Which of these 12 films with (100) faces that contain nitrogen reaches a minimum direct gap of 1.41 eV, to within 0.10 eV? Candidates were calculated one by one, PBEsol in Quantum ESPRESSO.

The mean nearest-neighbour distance of each candidate is known from earlier calculations:

```
candidate,crystal structure,film,mean nearest-neighbour distance (Å)
YScInN3(100),C2/m,14.7 Å,2.1987
MgSiN2(100),Pna2_1,7.9 Å,1.7656
LiSiNO(100),Pca2_1,5.2 Å,1.6828
Ga2PN(100),Pmn2_1,3.5 Å,1.9490
ZnSiN2(100),Pna2_1,13.1 Å,1.7739
YSc2In3N6(100),–,"10 Å, Y at the surface",2.2056
HfNbNO3(100),P2_1,9.9 Å,1.9790
NaN3(100),C2/m,11.8 Å,1.5008
YSc4N5(100),I4/m,14.4 Å,2.1512
TaNO(100),P2_1/c,9.8 Å,1.9813
Al4N3F3(100),C2,12.2 Å,1.8572
AlBN2(100),Pmn2_1,9.9 Å,1.6123
```

In films with (100) faces that contain nitrogen, the mean nearest-neighbour distance and minimum direct gap have mostly moved in opposite directions in earlier results: a larger mean nearest-neighbour distance, a smaller minimum direct gap. That is used to pick the next candidate.

I started with Ga2PN(100). Result: 2.73 eV.

The result is too high. YScInN3(100), whose mean nearest-neighbour distance is 2.1987 Å and so larger, gives 0.53 eV.

From a straight-line estimate the target should lie at a mean nearest-neighbour distance of about 2.0988 Å. Next is YSc4N5(100) (2.1512 Å), giving 0.54 eV.

Too low. Moving to a smaller mean nearest-neighbour distance, I ran TaNO(100) (mean nearest-neighbour distance 1.9813 Å) and got 1.61 eV.

Result after four runs: no hit. Based on the values so far and the search rule, the crystal being sought should have a mean nearest-neighbour distance between 1.9813 Å and 2.1512 Å, but none of the untried candidates falls in that range. Closest was TaNO(100) at 1.61 eV.